Which of these 11 crystals that contain germanium has a density of 5.7 g/cm³, within 0.2 g/cm³? We calculate the density with LDA+U in SIESTA, one candidate at a time. For every candidate we already know the mean atomic mass, as the following table shows.

| candidate | structure | mean atomic mass (u) |
|---|---|---|
| TiGeO4 | P-6m2 | 30.7 |
| SiGeO4 | Cmmm | 27.5 |
| Li8GeSnO8 | Amm2 | 20.8 |
| SiGeO4 | P6_3mc | 27.5 |
| SiGeSn2O8 | Cmm2 | 38.8 |
| TiGeO4 | P-3m1 | 30.7 |
| TiGeO4 | Cmmm | 30.7 |
| TiGeSn2O8 | Cmm2 | 40.5 |
| ZrHfTiGeO8 | P2 | 43.2 |
| HfGeSn2O8 | Cmm2 | 51.4 |
| TiGeSn2O8 | P-1 | 40.5 |

Earlier results for crystals that contain germanium suggest a trend: a higher mean atomic mass usually comes with a higher density. The choice of candidates follows this trend.

1. Our first calculation is for Li8GeSnO8, with a result of 3.5 g/cm³.
2. To bring the result up, we pick a crystal with a higher mean atomic mass, namely TiGeO4 (P-6m2) at 30.7 u. The calculation gives 2.2 g/cm³.
3. The result for TiGeO4 (P-6m2) moved away from the target, against the rule of thumb. So mean atomic mass is not all that counts, and we carry on with the search. Since we are below the target, we move to a higher mean atomic mass. The candidate is HfGeSn2O8 (51.4 u), and it gives 7.4 g/cm³.
4. Drawing a straight line through the two latest results, we expect the target at a mean atomic mass of about 44.6 u. We take ZrHfTiGeO8, at 43.2 u, and obtain 5.8 g/cm³.

This result agrees with 5.7 g/cm³ within the tolerance, and the search ends with this crystal after four runs.